## Target volume per atom of MnCdO2 (R-3m): scan over pressure

Calculations with PBE in GPAW were run for MnCdO2 (R-3m) to find the pressure giving a volume per atom of 11.43 Å³, within 0.06 Å³. Calculations were possible only at 0, 5, 10 and 15 GPa, so the search was restricted to these settings.

At 5 GPa, the first calculation gave 11.95 Å³. The value at that point was too high. Since pressure lowers the volume per atom, the next run used 15 GPa, which gave 11.32 Å³. Since the target fell between the values at 5 GPa and 15 GPa, we chose 10 GPa, which lies between them, and obtained 11.62 Å³. No setting met the requirement. The neighbouring settings 10 GPa and 15 GPa gave results on either side of 11.43 Å³, and both were outside the tolerance. 15 GPa came closest, at 11.32 Å³, and linear interpolation placed the target at roughly 13.2 GPa.